# In4I2BrCl (Cm): pressure required for a given lattice parameter a

The pressure is sought at which In4I2BrCl (Cm) has a lattice parameter a of 14.89 Å (tolerance 0.01 Å). Runs are done with LDA in CP2K 2026.2. No settings other than 0, 0.5, 1 and 1.5 GPa can be run.

A first run at 1.5 GPa gives a value of 14.85 Å. Status: the value is too low. It is known that pressure usually shortens the lattice parameters. Setting 1 GPa lies on the side this indicates, and its result is 14.92 Å. No available setting meets the target. Settings 1 GPa and 1.5 GPa are adjacent and bracket 14.89 Å, yet both miss it by more than the tolerance. Closest result: 1 GPa, with 14.92 Å. A straight line between the two results crosses the target near 1.21 GPa.